We want to find which of 8 crystals of three elements has a minimum direct gap of 0.31 eV, within 0.03 eV. We calculate the minimum direct gap for one candidate at a time with OFR2 in VASP. The calculations use crystal structures that we relax beforehand with r2SCAN+rVV10. Each candidate comes with a known mean atomic mass, listed in the table below.

| candidate | mean atomic mass (u) |
|---|---|
| In2Ge2S5 (P-3m1) | 59.5 |
| SnSb2Te4 (R-3m) | 124.7 |
| Bi2Te2Se (R-3m) | 150.4 |
| GePb5O8 (P-1) | 88.3 |
| As2Te2Se (R-3m) | 96.8 |
| ZrHfSe4 (P2/m) | 97.6 |
| Sc2Te2Se (R-3m) | 84.8 |
| Ge2TeSe (Pmc2_1) | 88.0 |

To choose the next candidate, I rely on earlier results for crystals of three elements: those with a higher mean atomic mass mostly have a smaller minimum direct gap.

For the first candidate, Ge2TeSe, we obtain 0.81 eV. With the result above the target, we turn to a higher mean atomic mass. The candidate As2Te2Se has a mean atomic mass of 96.8 u and gives 0.57 eV. From a linear estimate based on the last two results, we expect the target near a mean atomic mass of 106.3 u. The nearest remaining candidate is ZrHfSe4, at 97.6 u, which yields 0.72 eV. For ZrHfSe4, the result departs from the target, which the rule of thumb does not predict. Other factors besides the mean atomic mass play a role, so we continue. To bring the result down, we look for a crystal with a higher mean atomic mass. SnSb2Te4, at 124.7 u, gives 0.32 eV. The result falls within the tolerance, so this is the crystal the search is after.